Reaching a target strain normal to the plane in ZrNbN2 (P-6m2) by varying the biaxial strain in the (0001) plane

At which biaxial strain in the (0001) plane does the strain normal to the plane of ZrNbN2 (P-6m2) come to 0.25 %, within 0.05 %? This is determined here by calculations with optB88-vdW, carried out in SIESTA 5.4.2. Runs can be performed at -1, -0.5, +0.5 and +1 %, and at no settings in between.

Starting from +1 %, the first result is -0.53 %. At this point the result is too low. It is known that a crystal that is stretched in a plane usually gets thinner across it. This points the search toward +0.5 %, where the value is -0.26 %.

A linear estimate from the last two results places the target near -0.44 %, so the next run is at -0.5 %, the closest available setting. It yields 0.26 %. That value is close enough to the target of 0.25 %, and no further runs are needed.